Locating a crystal with a specified net spin moment per atom among crystals of space group R-3m that contain platinum

The question was which of 14 crystals of space group R-3m that contain platinum had a net spin moment per atom of 1.29 μB, within 0.04 μB. The net spin moment per atom was calculated for one candidate at a time with r2SCAN in VASP 6.6.1. Before these calculations, the structures had been relaxed using PBEsol. The density of states near the Fermi level of each candidate was already known from earlier calculations and is listed below.

```
candidate   DOS within 0.2 eV of the Fermi level (states/eV per atom)
FeNi2Pt                                                         0.972
Fe2NiPt                                                         0.873
CoCu4Pt                                                         0.427
CoPt                                                            0.864
MnAl2Pt4Ru                                                      0.692
NiPt                                                            0.648
Nb2FePt3                                                        0.728
CoNi2Pt                                                         1.051
CoNiPt4Ru2                                                      1.100
Co2PtRh                                                         1.031
MnNi2Pt                                                         0.812
MnGa2Pt4Re                                                      0.464
MnAl2Pt4Ir                                                      0.525
MnFeCo3Pt3                                                      0.705
```

Among crystals of space group R-3m that contain platinum, earlier results had shown that a higher density of states near the Fermi level was mostly accompanied by a larger net spin moment per atom. I used this to choose the next candidate. For the first candidate, Fe2NiPt, the calculation gave a net spin moment per atom of 1.71 μB. As the result lay above the target, NiPt was taken next for its lower density of states near the Fermi level of 0.648 states/eV per atom, and it gave 0.55 μB. A straight line through the last two results gave about 0.792 states/eV per atom for the density of states near the Fermi level at the target. The candidate left closest to this was MnNi2Pt, at 0.812 states/eV per atom, and it gave 1.32 μB. This crystal therefore matched the target of 1.29 μB, and the search was complete after three runs.